In this example, the question is at which biaxial strain in the (001) plane the density of Fe7Co5Ni2 (P2/m) reaches 8.62 g/cm³, within 0.01 g/cm³. To answer it, we run calculations with PBEsol in VASP. You cannot pick any value you like here. Runs are possible at -1, 0, +1 and +2 %, and at no other settings.

At −1 %, the first run comes out at 8.75 g/cm³. So far the value is too high. Since stretching a crystal usually lowers its density, the next setting should lie on the side this points to, so we try +1 %. It gives 8.62 g/cm³. Here the result matches the target of 8.62 g/cm³ within the tolerance, and the search ends.